**Which of the crystals of three elements has the wanted density**

Problem: which of the 8 crystals of three elements has a density of 2.42 g/cm³, to within 0.50 g/cm³? The density is calculated with PBEsol in Quantum ESPRESSO, one candidate at a time.

Known values of mean atomic mass for the candidates:

```
candidate  structure  mean atomic mass (u)
MnFeP         P4/nmm                    47
K3LiO2         Pn-3m                    26
Al2SeS        Pmn2_1                    41
CoCu2Ag         R-3m                    73
Mg3Cd2O5      I4/mmm                    38
Ta3CN2          Imm2                    97
Re6WMo         P-6m2                   175
NiIrSi2       Pmn2_1                    77
```

Earlier results suggest that, for crystals of three elements, a higher mean atomic mass usually comes with a higher density, so we choose accordingly. Starting with Ta3CN2, the calculated density is 14.11 g/cm³. The result is too high, so a crystal with a lower mean atomic mass comes next: K3LiO2, with a mean atomic mass of 26 u. It gives 2.30 g/cm³. We have found the crystal matching 2.42 g/cm³, after two runs.